# Finding a crystal with a given volume per atom among crystals of space group I4/mmm

We have 13 crystals of space group I4/mmm and want the one with a volume per atom of 38.5 Å³, allowing 1.0 Å³. The volume per atom is calculated with PBE in VASP for one candidate at a time. Each candidate comes with a known mean atomic mass, shown in this table.

| candidate | mean atomic mass (u) |
|---|---|
| HCl | 18.2 |
| AlB2N3 | 15.1 |
| Ba3Al | 109.7 |
| Te | 127.6 |
| Na2P | 25.7 |
| In3Sb | 116.6 |
| HfSi2O6 | 36.7 |
| Co | 58.9 |
| Na2GaCl3 | 37.0 |
| La2S | 103.3 |
| MgZr2O3 | 42.5 |
| RbGe2 | 76.9 |
| Si3Sb | 51.5 |

Earlier results for crystals of space group I4/mmm show that those with a higher mean atomic mass mostly have a larger volume per atom. We use this to guide the choice.

1. For HfSi2O6, our first candidate, the calculation gives 9.1 Å³.
2. Since we are below the target, we move to a higher mean atomic mass and try Te, with a mean atomic mass of 127.6 u. This gives 38.2 Å³.

This lies within the tolerance of the target, so we have found our crystal.